Which of the 9 crystals of space group P3m1 has an elastic constant C11 of 347 GPa, to within 20 GPa? Calculations with PBEsol in the unnamed plane-wave code answer this, taking one candidate at a time.

For each candidate, the volume per atom is available from earlier calculations. The values are these:

| candidate | volume per atom (Å³) |
|---|---|
| ZnCdO2 | 13.8 |
| NbMoSiC | 13.0 |
| Hf2TaC2N | 11.6 |
| HfTaNbC3 | 11.4 |
| VMoSi2C4 | 11.0 |
| AlGa2AsP2 | 21.0 |
| Ga2SbAs | 25.6 |
| Cd2HgS3 | 24.9 |
| Al2GaSb2As | 26.8 |

In earlier results for crystals of space group P3m1, the elastic constant C11 mostly falls as the volume per atom rises: a larger volume per atom goes with a lower elastic constant C11. The candidates are chosen accordingly.

The first run, on Ga2SbAs, yields 111 GPa. Too low. Next: ZnCdO2, with a smaller volume per atom (13.8 Å³). Result: 144 GPa. The value is below the target, which calls for a smaller volume per atom. VMoSi2C4, at 11.0 Å³, gives 352 GPa. This crystal is the one sought, and the search ends after three runs.